One candidate at a time, PBE calculations in the unnamed plane-wave code give the Young's modulus of 9 crystals that contain aluminium, with the aim of reaching 195.04 GPa within 7.00 GPa.

The table below collects the formation energy of the candidates, as found in earlier calculations.

```
candidate          formation energy (eV/atom)
Ti4Al3Ga (Pmmm)                       -0.4254
Al4AsPS3 (P-6m2)                      -0.4530
Y2Al2GaInN6 (P1)                      -0.9608
LaAl3O6 (R3)                          -2.9865
AlIn2Sb2P (P3m1)                      -0.1420
ScAl3Ga2N6 (P3m1)                     -1.0579
Ti2AlNi2P (R3m)                       -0.6863
YAlO3 (R32)                           -3.0762
Al4As2S3 (P-6m2)                      -0.4529
```

Since earlier results for crystals that contain aluminium show that those with a higher formation energy mostly have a lower Young's modulus, the formation energy of each candidate offered a guide to where its Young's modulus would lie. Al4As2S3 is calculated first. Its Young's modulus is 33.69 GPa. The result lies below the target. The next candidate therefore has a lower formation energy: LaAl3O6, at -2.9865 eV/atom, which gives 245.45 GPa. The result lies above the target. The next candidate therefore has a higher formation energy: ScAl3Ga2N6, at -1.0579 eV/atom, which gives 225.36 GPa. This is above the target, and Ti2AlNi2P is chosen next for its higher formation energy of -0.6863 eV/atom. It yields 198.49 GPa. The target is reached with Ti2AlNi2P, at 198.49 GPa. In total, four runs were made.